Among 8 crystals of space group I-42m, we look for one whose band gap lies within 0.060 eV of 0.312 eV. The calculations use VASP at the r2SCAN+D3(BJ) level, one candidate at a time. All structures were first relaxed with PBE and then used unchanged in the calculations. Each candidate's mean atomic mass has already been determined and is shown in the following table.

| candidate | mean atomic mass (u) |
|---|---|
| ZnGa2Te4 | 102.18 |
| Zn2InAgSe4 | 83.67 |
| Zn2InAuSe4 | 94.80 |
| LaLuAl2O6 | 46.38 |
| LiZn2InSe4 | 71.05 |
| Zn2InCuSe4 | 78.13 |
| Ga4As3P | 66.83 |
| Ga4SbAs3 | 78.18 |

The choice of candidate is guided by earlier results for crystals of space group I-42m: in these, the mean atomic mass and band gap mostly move in opposite directions, so a higher mean atomic mass points to a smaller band gap.

1. The first candidate is Zn2InAgSe4, with a calculated band gap of 0.835 eV.
2. As the value exceeds the target, a crystal with a higher mean atomic mass is chosen next. This is Zn2InAuSe4, at 94.80 u, and the result is 0.274 eV.

That matches the target within the tolerance, and the search stops.